We look for the strain along [100] under uniaxial stress that brings the volume per atom of Ta2NbVC4 (Pmm2) to 10.597 Å³, to within 0.006 Å³, calculating with r2SCAN in VASP 6.6.1. The settings available for the runs were -2.25, -1.5, -0.75 and 0 %, and no others.

Our first run is at -1.5 %, and it comes out at 10.635 Å³. The value so far is too high. Since stretching a crystal usually gives it more volume, the next setting should lie on the side that corrects this, so we try -2.25 %, which gives 10.594 Å³. The result is within the tolerance, so the search is complete after two runs in total. From interpolation between the runs, exactly 10.597 Å³ corresponds to roughly -2.195 %.